# Reaching a set lattice parameter c in LiFe6Ge4 (R-3m) by varying the share of Ge replaced by Si

The question is which share of Ge replaced by Si gives LiFe6Ge4 (R-3m) a lattice parameter c of 18.746 Å, to within 0.020 Å. I answered it with PBEsol calculations in GPAW. Runs are only available at 0, 25, 50, 75 and 100 %.

Starting at 75 %: 18.856 Å.

That is too high, and one run doesn't tell which way to go, so I tried 25 %: 19.053 Å.

Wrong way. Going to the other side, 100 % gives 18.737 Å.

This is within the tolerance, and the search is done.